A crystal of the required mean nearest-neighbour distance among crystals that contain cadmium

The exercise asked which of 12 crystals that contain cadmium had a mean nearest-neighbour distance of 2.8472 Å, within 0.0300 Å. The mean nearest-neighbour distance was calculated with PBE in VASP, one candidate at a time. We already had the mean atomic mass for all candidates, as shown in the table.

```
candidate,structure,mean atomic mass (u)
Nb4AlCdC2,P-6m2,66.88
Zn2CdSb2,P-3m1,97.34
CdGe3Te2S2,P4/mmm,81.20
Mg6ZnCd3O10,Pm,35.42
Mn6GaCdC2,P4/mmm,53.58
ZnCd2TeSeS,Pmm2,88.14
Ca4Cd4AsP3Cl4,P-6m2,57.47
CdHgPbSe3,P-6,126.19
CdSe2,Pa-3,90.12
ZnBeCdS3,P3m1,47.16
ZrCd2,cubic Laves,105.35
Cd3Hg3P4,P-42m,106.29
```

Earlier data on crystals that contain cadmium showed a higher mean atomic mass mostly paired with a larger mean nearest-neighbour distance. The next candidate was chosen with this in mind.

For the first candidate, Ca4Cd4AsP3Cl4, the calculation gave 2.6786 Å. The value lay below the target, so the search moved to a higher mean atomic mass. For Nb4AlCdC2, with 66.88 u, the calculation gave 2.3777 Å. The rule of thumb failed for Nb4AlCdC2, whose result moved away from the target. Since mean atomic mass evidently did not settle the matter alone, we carried on. Since the value was below the target, the search moved to a higher mean atomic mass with ZrCd2, at 105.35 u, which gave 3.0057 Å. According to a straight line through the two latest points, the target corresponded to a mean atomic mass near 95.64 u. We chose Zn2CdSb2, whose mean atomic mass of 97.34 u came closest, and obtained 2.8317 Å. The value was close enough to 2.8472 Å, and the search stopped with this crystal.